Search among 11 crystals of space group I4_1/amd for a maximum zone-centre phonon frequency without LO shift of 122.7 cm⁻¹ within 20.0 cm⁻¹, calculating one candidate at a time with PBE in GPAW 26.7.0.

The mean nearest-neighbour distance of each candidate is known from earlier calculations.

```
candidate  mean nearest-neighbour distance (Å)
CsReSe4                                 2.5695
CsReS4                                  2.4378
Ge                                      2.6922
In                                      3.0987
TiO2                                    1.9492
YInN2                                   2.3220
Si                                      2.5070
SiO2                                    1.7786
Sn                                      3.0647
YAlN2                                   2.0522
ZrO2                                    2.0774
```

For crystals of space group I4_1/amd, earlier results link a larger mean nearest-neighbour distance mostly to a lower maximum zone-centre phonon frequency without LO shift, which guides the next choice.

Si first: 327.2 cm⁻¹. This is too high, so a crystal with a larger mean nearest-neighbour distance is taken next: Ge, whose mean nearest-neighbour distance is 2.6922 Å. It gives 163.0 cm⁻¹. The result is too high, so Sn follows, its mean nearest-neighbour distance larger at 3.0647 Å. Result 122.5 cm⁻¹. That meets the target. The search ends with this crystal after three runs.